Goal: which of 10 crystals that contain chlorine has a band gap of 1.32 eV, within 0.05 eV? Band gap calculated one candidate at a time, with PBE+rVV10L in VASP 6.6.1. Structures were relaxed beforehand with a different method, PBE+D3(BJ). Mean atomic mass for all candidates, known beforehand:

```
candidate	mean atomic mass (u)
AuBiCl4 (C2/m)	91
CuBiCl4 (C2/m)	69
ScTaBi2Cl2 (P2/m)	119
VCl2 (C2/m)	41
ScTaSb2Cl2 (P2/m)	90
Sb2AsI2Cl (Pmc2_1)	101
BiSb2I2Cl (Pmc2_1)	124
ZrHfCl8 (P2)	55
Zr2TiSnN4Cl4 (Fmm2)	46
InCuCl2F2 (P4mm)	48
```

Earlier results on crystals that contain chlorine: as the mean atomic mass rises, the band gap mostly falls. A higher mean atomic mass usually means a smaller band gap. This guides which candidate to try. Started with CuBiCl4. Got 0.64 eV. Under target, so lower mean atomic mass next. Candidate InCuCl2F2, mean atomic mass 48 u. Result: 0.00 eV. InCuCl2F2 breaks the trend. Cannot rely on mean atomic mass alone. Search goes on. Under target, so lower mean atomic mass next. Candidate VCl2, mean atomic mass 41 u. Result: 1.32 eV. This crystal is the one we wanted. Search done after three runs.